Calculations with PET-OMat-S in UPET, one candidate at a time, look for an elastic constant C13 of 18.0 GPa within 0.5 GPa among 13 crystals that contain tellurium. The volume per atom of the candidates, from earlier calculations:

\begin{tabular}{lrr}
\hline
candidate & structure & volume per atom (Å³) \\
\hline
GaAgHg2Te4 & I-42m & 34.265 \\
Cd5Te2S3 & R3m & 30.010 \\
NaMgCuTe2 & P-4m2 & 28.258 \\
Cd3Hg3TeS5 & P3m1 & 28.114 \\
CdPbTe2 & R3m & 42.133 \\
CrCuTe2 & P4/mmm & 22.062 \\
NaZnCuTe2 & P-4m2 & 26.312 \\
Ge4SnTe4S & R3m & 27.904 \\
HgTe & wurtzite & 37.023 \\
Zn6Te3SeS2 & P31m & 25.386 \\
Mg2TeS & R3m & 28.392 \\
Cr2TeSe & P-3m1 & 21.383 \\
Mg2ZnTe2S & P3m1 & 29.279 \\
\hline
\end{tabular}

In earlier results for crystals that contain tellurium, volumes per atom and elastic constants C13 mostly move in opposite directions: a larger volume per atom usually means a lower elastic constant C13. This guides the choice.

The first candidate, CrCuTe2, gives 32.1 GPa. Above the target, so a larger volume per atom is tried next. HgTe, at 37.023 Å³, gives 18.1 GPa. Match found after two runs: this crystal meets 18.0 GPa within tolerance.